# Biaxial strain in the (0001) plane as a control on the mean nearest-neighbour distance of Al2In3As5 (R3m)

This section traces a search for the biaxial strain in the (0001) plane at which the mean nearest-neighbour distance of Al2In3As5 (R3m) equals 2.5338 Å, within 0.0010 Å, based on PBEsol calculations performed in the unnamed code. No settings other than -1, 0, +1 and +2 % were considered in the runs.

We begin at -1 %, where the calculation yields 2.5248 Å. The current value is too low, and the physics offers a clear guide here: stretching a crystal usually moves its atoms apart. Following this, the search turns to 0 %, where the value is 2.5335 Å. This meets the target of 2.5338 Å within the tolerance, which concludes the search after two runs.